## Determination of the strain along [001] under uniaxial stress that yields a prescribed transverse strain in RbOs2O6 (Fd-3m)

A sequence of runs with PBEsol in VASP is carried out to identify the strain along [001] under uniaxial stress at which the transverse strain of RbOs2O6 (Fd-3m) equals 0.4 % within 0.1 %. The settings considered here are restricted to -3, -1.5, +1.5 and +3 %.

An initial run is made at +3 % and results in −0.8 %.

It is known that a crystal that is stretched in one direction usually shrinks across it. With the current value too low, the calculation was therefore repeated at −1.5 %, which yielded 0.4 %. This lies within the tolerance, and the search was concluded after two runs.